Among 14 crystals of three elements, the search looks for one whose minimum direct gap comes to 1.376 eV, give or take 0.100 eV, calculating candidates one by one with DD-r2SCANH in the unnamed plane-wave code. Before these calculations, the crystal structures had been relaxed with a different method, HSE06. What is known beforehand is the mean atomic mass of each crystal, listed in the table below.

```
candidate  structure  mean atomic mass (u)
Zn2HgS3           P1                 71.25
Zn2HgSe3          P1                 94.71
Sc2InN3         C2/c                 41.13
Sc2AlN3         C2/c                 26.49
WMoS6           P4/n                 59.02
WMoSe6          P4/n                 94.20
AgGaS2         I-42d                 60.43
Sc6AsN5         P31m                 34.56
ZnGeS3           R-3                 46.84
WMoO6           P4/n                 46.97
ZnGeO3           R-3                 37.20
LaTaO4          Pbca                 63.98
Cd2SnO4         Pbam                 58.22
Sc2GaN3         C2/c                 33.61
```

In earlier calculations on crystals of three elements, a higher mean atomic mass has mostly been accompanied by a smaller minimum direct gap, which gives the search a sensible direction.

1. For Sc2AlN3, the first crystal tried, the result is 2.872 eV.
2. Since the value is above the target, the search moves to a crystal with a higher mean atomic mass, namely WMoO6 (46.97 u), which gives 1.989 eV.
3. Following a straight line through the last two points leads to a mean atomic mass of about 61.19 u. The best match left is AgGaS2, with 60.43 u, and the calculation returns 2.612 eV.
4. The result for AgGaS2 moved away from the target, against the rule of thumb, so the mean atomic mass is evidently not all that counts. The search goes on. Being too high, the result points towards a higher mean atomic mass, so Zn2HgS3 is tried next. Its mean atomic mass is 71.25 u, and it yields 2.148 eV.
5. On a linear estimate from the last two results, the target lies at a mean atomic mass near 89.25 u. WMoSe6, with 94.20 u, is the closest of the remaining crystals and gives 1.346 eV.

With that, the target of 1.376 eV is met within the tolerance, and the search has found its crystal after five runs.